The task: find, among 15 crystals of four elements, a crystal whose effective hole mass is 0.439 mₑ within 0.090 mₑ. We run PBEsol in the unnamed code, one candidate at a time.

The table shows the minimum direct gap of every candidate, taken from earlier calculations.

| candidate | structure | minimum direct gap (eV) |
|---|---|---|
| YSc2AlN4 | Cm | 1.247 |
| SiGeSn2O8 | P1 | 2.634 |
| CaZnSi2O6 | C2/c | 4.239 |
| SrMg2AsP | P4mm | 1.629 |
| Zn4Cd3SnO8 | Cm | 1.217 |
| MgCd5Te3Se3 | P3m1 | 0.350 |
| RbGaSbH | P3m1 | 0.705 |
| TaNbH2O6 | R-3 | 2.659 |
| Al4In3As4P3 | R3m | 0.836 |
| GaCu2BSe4 | I-4 | 0.912 |
| Ca2TiSiO6 | Fm-3m | 2.499 |
| MgTeH2O5 | C2/c | 2.463 |
| MgZnSi2O6 | R3 | 4.727 |
| LaScGa2O6 | I-42m | 3.198 |
| Si4GeSnN8 | Pm | 2.857 |

The choice follows a trend seen for crystals of four elements. Earlier results show that a larger minimum direct gap mostly comes with a larger effective hole mass.

1. Starting with SiGeSn2O8, we get 1.454 mₑ.
2. Above the target, so a smaller minimum direct gap is next: Al4In3As4P3 with 0.836 eV. Result: 0.203 mₑ.
3. Fit a straight line to the last two results and the target falls at a minimum direct gap of roughly 1.175 eV. We take Zn4Cd3SnO8, with 1.217 eV, and get 0.993 mₑ.
4. A linear estimate through the last two points suggests a minimum direct gap near 0.950 eV. GaCu2BSe4, with 0.912 eV, is the nearest candidate left, and it gives 0.369 mₑ.

The search ends with GaCu2BSe4 at 0.369 mₑ, after four runs.